This memo tracks a search: for TiRu3O8 (Immm), what biaxial strain in the (001) plane brings the mean nearest-neighbour distance to 1.873 Å within 0.001 Å? Each run uses GFN1-xTB in tblite. Keep in mind that the calculations can only be done at -0.8, 0, +0.8 and +1.6 %.

First up is 0 %, giving 1.869 Å. So far the result is too low. We know that stretching a crystal usually moves its atoms apart, so that points to +1.6 % as the next setting. It gives 1.882 Å. A linear estimate from the last two points puts the target near +0.49 %, so we run the closest setting, +0.8 %, and get 1.875 Å. No setting hits the target. The target of 1.873 Å falls between the results for 0 % and +0.8 %, but neither lands within the tolerance. The closest is +0.8 %, at 1.875 Å. A straight line between the two puts the target at roughly +0.53 %.